Our question: at what pressure does the volume per atom of Sr2HfNbO6 (P4/mmm) reach 12.935 Å³, within 0.030 Å³? We answer it with r2SCAN calculations in VASP 6.6.1. We can only run the calculation at a fixed set of settings. These are 0, 3, 6 and 9 GPa.

Our starting point is 0 GPa. There the value is 13.514 Å³. We are too high at the moment. Recall that pressure lowers the volume per atom. This points us to 3 GPa, which gives 13.302 Å³. Draw a straight line through the last two runs. It reaches the target at about 8.2 GPa. The nearest available setting is 9 GPa. It gives 12.924 Å³. That meets the tolerance. No further runs are needed.